# Point defects in crystals that contain silicon: locating a crystal with a prescribed maximum gap near the Fermi level

From 12 point defects in crystals that contain silicon, a crystal with a maximum gap near the Fermi level of 1.2 eV, within 0.1 eV, was sought. Each candidate was calculated individually with PBEsol in the unnamed plane-wave code. For each candidate, the change in volume per atom was already available from earlier calculations and is listed here.

| candidate | crystal structure | defect | change in volume (%) |
|---|---|---|---|
| Si5Ge6Sn | C2 | Ga-doped, cell of 48 atoms | −0.93 |
| Si5Ge7 | C2 | As-doped, cell of 36 atoms | 0.09 |
| Si2CO6 | C2 | 12.5% Sb | 5.30 |
| Si4SnC5 | Cm | Ga-doped, cell of 50 atoms | −1.08 |
| TiSi3O8 | P2/m | Yb-doped, cell of 48 atoms | 2.25 |
| TiSiO4 | C2 | 4.17% N | 0.36 |
| TiSiC2 | R3m | In-doped, cell of 28 atoms | 3.17 |
| SiGeN2O | P2_1 | Al-doped, cell of 30 atoms | 2.25 |
| Si3Ge4Sn | P-43m | Ga-doped, cell of 32 atoms | −1.45 |
| MgSiN2 | Pna2_1 | 12.5% Sb | 3.47 |
| HfSi7C8 | Pm | 12.5% N | −0.91 |
| Si2Ge | Cm | 6.25% Ga | −0.01 |

Candidates were selected using the trend found earlier for point defects in crystals that contain silicon: a larger change in volume per atom mostly came with a larger maximum gap near the Fermi level.

A first calculation for Yb-doped TiSi3O8 yielded a maximum gap near the Fermi level of 1.7 eV.

The result was too high, so a crystal with a smaller change in volume per atom was chosen next: TiSiO4 with 4.17% N, with a change in volume per atom of 0.36 %. It gave 2.6 eV.

The result of TiSiO4 with 4.17% N did not follow the expected trend and moved away from the target. This indicated that the change in volume per atom did not account for everything, and the search proceeded. Since the value exceeded the target, the next candidate had a smaller change in volume per atom. This was Ga-doped Si4SnC5 (−1.08 %), which gave 0.9 eV.

According to a linear estimate, the target corresponded to a change in volume per atom of about −0.83 %. The next candidate was HfSi7C8 with 12.5% N (−0.91 %), which gave 1.2 eV.

This crystal was therefore the one sought, and the search ended.